## Ti2SiGeO8 (Immm): adjusting the biaxial strain in the (001) plane to reach a set volume per atom

The task in this exercise is to find the biaxial strain in the (001) plane that brings the volume per atom of Ti2SiGeO8 (Immm) to 9.684 Å³, to within 0.010 Å³, using PBEsol as implemented in VASP. Calculations are available only at the following settings: 0, +0.5, +1 and +1.5 %.

At +0.5 %, the first result is 9.596 Å³. Recall that stretching a crystal usually gives it more volume. The value so far being too low, the next run takes +1 %, and the result is 9.681 Å³. We have reached the target of 9.684 Å³ within the tolerance, so we stop.